## Setting the mean nearest-neighbour distance of Sr2ZrSnO6 (I4/m) by varying the biaxial strain in the (001) plane

We search for the biaxial strain in the (001) plane that sets the mean nearest-neighbour distance of Sr2ZrSnO6 (I4/m) to 2.1786 Å within 0.0007 Å. Each run uses PET-MAD-S 1.6 in UPET 0.3.1. Calculations are available only at -0.75, 0, +0.75 and +1.5 %.

At -0.75 %, the first calculation yields 2.1644 Å. The result to date is too low. The next step follows from the fact that stretching a crystal usually moves its atoms apart. Setting 0 % gives 2.1705 Å. A linear estimate from the last two runs points to about +1.00 %. We run the closest available setting, +0.75 %. This yields 2.1744 Å. We draw a straight line through the last two results. It reaches the target at about +1.56 %. At +1.5 %, the nearest option, we obtain 2.1789 Å. It matches 2.1786 Å within the tolerance. The search ends after four runs.